Mean nearest-neighbour distance of HfTi7Si7Ge (Pm) as a function of biaxial strain in the (001) plane

The aim was to find the biaxial strain in the (001) plane at which the mean nearest-neighbour distance of HfTi7Si7Ge (Pm) reached 2.5022 Å, within 0.0020 Å. This was answered with PBEsol calculations in Quantum ESPRESSO. Runs were possible only at the following settings: 0, +1.5, +3 and +4.5 %.

At 0 %, the first run gave 2.4885 Å. The next setting, +1.5 %, was chosen on the side indicated by the fact that stretching a crystal usually moves its atoms apart, as the value so far was too low. It gave 2.5017 Å. That met the target of 2.5022 Å within the tolerance, so the search stopped.